**Finding the thickness of a film with (100) faces for a target band gap in ZnGeN2 (Pna2_1)**

The task is to find the thickness of a film with (100) faces that gives ZnGeN2 (Pna2_1) a band gap of 1.110 eV. The result may differ from the target by 0.010 eV. Each run uses PBE+D3 in SIESTA. Before these calculations, the structures were relaxed with another method. That method was PBE. Runs can be carried out at 5.5, 8.3, 11 and 13.8 Å and at no other settings.

The first setting tried is 8.3 Å. The calculation gives 1.167 eV. This value is too high. One run does not show which way to go. A second run is therefore made at 5.5 Å. It gives 1.591 eV. The last step went in the wrong direction. A run on the other side, at 11 Å, gives 1.112 eV. That meets the target of 1.110 eV. No further runs are needed.